At which strain along [100] under uniaxial stress does HfMn3Fe3Ge6 (P2) reach a transverse strain of 0.228 %, to within 0.040 %? This is settled by PBEsol calculations run in the unnamed plane-wave code. Only -2, -1, +1 and +2 % are available as settings for the runs.

The search starts at +2 %, which gives -0.435 %. With the value too low and the fact that a crystal that is stretched in one direction usually shrinks across it, +1 % is the next setting to run. It yields -0.218 %. The target should fall at about -1.1 %, going by a straight line through the last two runs. -1 % is the nearest available choice and gives 0.224 %. That is within tolerance, so the search stops here.